### The minimum direct gap of crystals of space group R3m and the search for a match

The search covers 9 crystals of space group R3m. The goal is a minimum direct gap of 0.47 eV, within 0.06 eV. One by one, candidates get an r2SCAN calculation in VASP 6.6.1. The atom positions and cell shapes come from an earlier relaxation with PBEsol. The table below gives the mean atomic mass of each candidate, which is known in advance.

| candidate | mean atomic mass (u) |
|---|---|
| GaInAsP | 72.61 |
| Si7Ge | 33.65 |
| SnPbTeSe | 133.12 |
| ScGa2InN4 | 44.41 |
| Ga2In3As2P3 | 72.67 |
| Ga5As3P2 | 63.53 |
| Al2Ga2In3As7 | 75.88 |
| NaInPI | 73.92 |
| Sc2In2BN5 | 40.04 |

Earlier results for crystals of space group R3m show a pattern. Those with a higher mean atomic mass mostly have a smaller minimum direct gap. This guides the choice of the next candidate.

1. For Si7Ge, the first candidate, the minimum direct gap is 1.66 eV.
2. That is too high. So the next crystal should have a higher mean atomic mass. We pick Al2Ga2In3As7, with 75.88 u. It gives 0.51 eV.

So the search has found its crystal. It took two runs.